Finding the strain along [110] under uniaxial stress that gives SnO (P4/nmm) a chosen mean nearest-neighbour distance

Using HSE06+D3(BJ) in the unnamed code, we look for the strain along [110] under uniaxial stress at which SnO (P4/nmm) reaches a mean nearest-neighbour distance of 2.1961 Å, allowing a deviation of 0.0010 Å. Runs exist for -2.4, -1.2, 0, +1.2 and +2.4 % and for no other settings, so the question has to be answered on this grid.

Our first run is at 0 %. It gives 2.2022 Å. As stretching a crystal usually moves its atoms apart, and the present value is too high, the search moves towards −2.4 %. With this setting we obtain 2.1913 Å.

The linear estimate from the last two runs is about −1.3 %. The nearest available setting is −1.2 %, and there the value is 2.1967 Å. The result therefore meets the target of 2.1961 Å within the tolerance, and we end the search.

The table below lists every run described above, in the order in which it was made.

\begin{tabular}{lr}
\hline
strain (\%) & mean nearest-neighbour distance (Å) \\
\hline
0 & 2.2022 \\
-2.4 & 2.1913 \\
-1.2 & 2.1967 \\
\hline
\end{tabular}